For AlInAsN (Pmm2), the biaxial strain in the (001) plane was sought at which the volume per atom equals 18.542 Å³ to within 0.030 Å³, using VASP with PBE. Runs can be carried out at -1.5, -0.75, 0, +0.75 and +1.5 % and at no other settings.

An initial calculation at -0.75 % resulted in 18.665 Å³.

It is known that stretching a crystal usually gives it more volume. Because the current value is too high, -1.5 % was chosen next, and it yielded 18.524 Å³.

This is within the tolerance of the target, and the search was ended after two runs.

An exact value of 18.542 Å³ would be expected at approximately -1.404 %, by interpolation between the runs.